The task was to set the biaxial strain in the (10-10) plane so that LuOs3B2 (P6/mmm) had a density of 16.33 g/cm³, within 0.03 g/cm³. Calculations with PBE in CP2K answered it. The answer had to come from runs at -1.6, -0.8, 0, +0.8 and +1.6 %. Those were the only settings allowed.

We started at 0 %. The result was 16.06 g/cm³.

Stretching a crystal usually lowers its density. The value so far was too low, so this fixed the side to search. We ran -1.6 % and obtained 16.34 g/cm³.

That met the tolerance. The search was over after two runs.

An interpolation between the runs placed exactly 16.33 g/cm³ at about -1.543 %.